The search covers 9 films with (010) faces, with an electron affinity of 3.972 eV, within 0.100 eV, as the aim. One candidate at a time is calculated with HSE06@PBE in GPAW. The crystal structures had been relaxed beforehand with PBEsol.

Earlier calculations supply the band gap of the candidates, which the table below collects.

```
candidate,crystal structure,film,band gap (eV)
Pt2GeCO2(010),Pc,10.8 Å,0.94
ZrGeO4(010),Cmmm,10.0 Å,2.55
Si5Sn(010),Imm2,"5.9 Å, H-capped",1.80
AlGa4InAs6(010),Cm,12.2 Å,1.44
Ga4InAs2P3(010),Cm,7.9 Å,1.80
Si3Ge2Sn(010),Imm2,"8.1 Å, H-capped",1.53
YTaO4(010),P2_1/c,4.9 Å,6.08
Na2CdCl4(010),Pbam,17.7 Å,5.21
Ge4Te2SeS(010),Cm,6.0 Å,1.03
```

In films with (010) faces, as earlier results show, the electron affinity mostly falls as the band gap rises, being smaller where the band gap is larger, and the choice follows this.

The search starts with Si3Ge2Sn(010), which gives 3.230 eV. This result is too low, so a crystal with a smaller band gap is taken next: Pt2GeCO2(010), with a band gap of 0.94 eV. It gives 5.622 eV. A straight line through the last two results puts the target at a band gap of about 1.35 eV. Of the crystals left, AlGa4InAs6(010) comes nearest, at 1.44 eV, and gives 3.917 eV. The result meets the target of 3.972 eV within the tolerance, so this is the crystal sought.